Which of the crystals of space group P3m1 that contain nitrogen reaches the target Fermi velocity

Using WC in FLEUR MaX-R8.1, we calculate the Fermi velocity of 9 crystals of space group P3m1 that contain nitrogen one by one until one reaches 2.56 ×10⁵ m/s within 0.10 ×10⁵ m/s. The structures come from a prior relaxation with PBE. The table lists the mean atomic mass of each candidate, which is already known.

```
candidate  mean atomic mass (u)
NbAlN2                    36.98
GaInAsN                   68.37
NbCrCN                    42.73
NbMoCN                    53.72
ZrHfCN                    73.93
TaNbCN                    74.97
AlWN2                     59.71
NbVN2                     42.97
NbRuN2                    55.50
```

Among crystals of space group P3m1 that contain nitrogen, a higher mean atomic mass mostly goes with a higher Fermi velocity, according to earlier results. The search uses this to pick the next candidate.

1. The first candidate is GaInAsN, and its Fermi velocity comes out as 4.04 ×10⁵ m/s.
2. Since the value lies above the target, we choose a lower mean atomic mass and calculate NbVN2 (42.97 u), which gives 2.64 ×10⁵ m/s.

With this result the search finds its crystal and stops after two runs.